Question: at which biaxial strain in the (111) plane does the in-plane stress of BaSrHf2O6 (Fm-3m) reach 1.7 GPa, within 0.3 GPa? We answer this with PBE calculations in VASP. Runs can be done at -1, -0.5, +0.5 and +1 % and nowhere else. Any answer has to come from one of these settings.

The search begins at -1 %, with a result of -3.1 GPa. So far the result is too low. From physics, more stretching needs more tensile stress. The next setting is chosen on the side this points to. -0.5 % gives -1.6 GPa. A straight line through the last two runs reaches the target at about +0.60 %. The nearest available setting is +0.5 %, which gives 1.5 GPa. That is close enough to 1.7 GPa. We stop after three runs.